Looking through crystals of space group P3m1 for the target band gap

This search covers 11 crystals of space group P3m1. The aim is a band gap of 1.56 eV, within 0.06 eV, calculated with PBE0@PBE in GPAW, one crystal after another. We take structures that were relaxed beforehand with PBEsol, not with the method of these calculations. The table below gives the mean atomic mass, known in advance, for each candidate.

```
candidate   mean atomic mass (u)
InBN2                         38
Mg2ZnCdS4                     44
GaAlP2                        40
Al4GaInSb6                    85
MgZnHgS3                      64
Al4GaInP6                     40
Mg2ZnCdO4                     36
Cd2PI                         96
Zn3TeSeS                      72
Al4GaInAs6                    62
MgZnCd2O4                     47
```

Earlier results for crystals of space group P3m1 show that those with a higher mean atomic mass mostly have a smaller band gap. This guides the choice of candidates.

We begin the search at Zn3TeSeS, which yields 2.05 eV. Too high. We pick Al4GaInSb6 with a higher mean atomic mass of 85 u and obtain 1.55 eV. That matches 1.56 eV, and the search ends with this crystal after two runs.